The task was to find the thickness of a film with (11-20) faces at which the density of states near the Fermi level of HfTiNbN3 (P3m1) reached 0.553 states/eV per atom, within 0.005 states/eV per atom. This was determined with r2SCAN calculations in the unnamed code. The calculations could be set up at 4.6, 6.2, 7.7 and 9.3 Å and at no other settings.

The search started at 9.3 Å, which gave 0.446 states/eV per atom. The initial setting was at one end of the range, and the result was too low. All remaining candidates lay on one side of it. The next run used 7.7 Å and gave 0.453 states/eV per atom. Moving further in the same direction, a run at 4.6 Å yielded 0.550 states/eV per atom. The result met the target of 0.553 states/eV per atom within the tolerance, so no further runs were made.